Screening crystals that contain magnesium for a target band gap

This search covers 12 crystals that contain magnesium. The aim is a band gap of 1.7 eV, within 0.3 eV, calculated with LDA in Elk, one crystal after another. Before these calculations, another method, PBE, relaxes the crystal structures. The table below gives the mean atomic mass, known in advance, for each candidate.

| candidate | structure | mean atomic mass (u) |
|---|---|---|
| MgF2 | P4_2/mnm | 20.8 |
| MgS | rock salt | 28.2 |
| MgZn | P6_3/mmc | 44.8 |
| MgCdS2 | P3m1 | 50.2 |
| MgZn2O3 | P3m1 | 33.8 |
| MgZn2CdTe2Se2 | Cmm2 | 85.1 |
| CaMg2Sb2 | P-3m1 | 66.4 |
| KMgF3 | cubic perovskite | 24.1 |
| SrMg2N2 | P-3m1 | 32.8 |
| MgZnTe2 | P3m1 | 86.2 |
| MgTl2N2 | R-3m | 92.2 |
| MgF2 | fluorite | 20.8 |

Earlier results for crystals that contain magnesium show that those with a higher mean atomic mass mostly have a smaller band gap. This guides the choice of candidates.

The calculation for MgTl2N2, our first pick, gives 0.0 eV.

Since the value is too low, we try MgZn2CdTe2Se2, which has a lower mean atomic mass (85.1 u). Result: 0.6 eV.

A straight line through the last two results puts the target at a mean atomic mass of about 72.1 u. Of the candidates left, CaMg2Sb2 comes nearest (66.4 u) and gives 0.8 eV.

The result lies below the target. Next is MgCdS2, whose mean atomic mass is lower (50.2 u), and it yields 1.6 eV.

This is the crystal we want, and the search ends.